Finding a wanted entropy at 298 K within crystals of space group Pm-3m that contain selenium

The aim was to find which of 11 crystals of space group Pm-3m that contain selenium had an entropy at 298 K of 46 J/(K·mol of atoms), within 1 J/(K·mol of atoms). The entropy at 298 K was calculated for one candidate at a time with PET-OMAD-S in UPET.

Known values of the mean atomic mass for the candidates were as follows.

```
candidate  mean atomic mass (u)
Ba4SeS3                      91
K8SeS3                       41
Sr4Se3S                      77
Ca4Se3S                      54
Y4Se3S                       78
K8TeSe3                      56
Ca4SeS3                      42
Mg4Se3S                      46
Ba4Se3S                     102
CaPb3Se4                    122
K8Se3S                       48
```

The search drew on earlier results for crystals of space group Pm-3m that contain selenium, in which a higher mean atomic mass mostly coincided with a higher entropy at 298 K.

The search began with CaPb3Se4, which gave 48 J/(K·mol of atoms). Above target, so the search moved to a lower mean atomic mass: Ba4SeS3 (91 u) gave 42 J/(K·mol of atoms). Below target, so the search moved to a higher mean atomic mass: Ba4Se3S (102 u) gave 45 J/(K·mol of atoms). With this result inside the tolerance, the crystal was identified and no further candidates were examined. The search used three runs.